# Tuning the density of Li2BiSbS4 (Pmma) by pressure

I now ask what pressure brings the density of Li2BiSbS4 (Pmma) to 4.811 g/cm³, allowing a tolerance of 0.005 g/cm³. To find out, I carried out a series of r2SCAN+rVV10 calculations in VASP. The available data are limited to the settings 0, 0.5, 1 and 1.5 GPa.

The first run, at 0 GPa, gives 4.778 g/cm³. It is known that pressure raises the density. With the current value too low, this points me towards 0.5 GPa, where the result is 4.813 g/cm³. With this result inside the tolerance, no further runs are needed. The search took two runs. If I interpolate between the runs, the value 4.811 g/cm³ itself corresponds to about 0.471 GPa.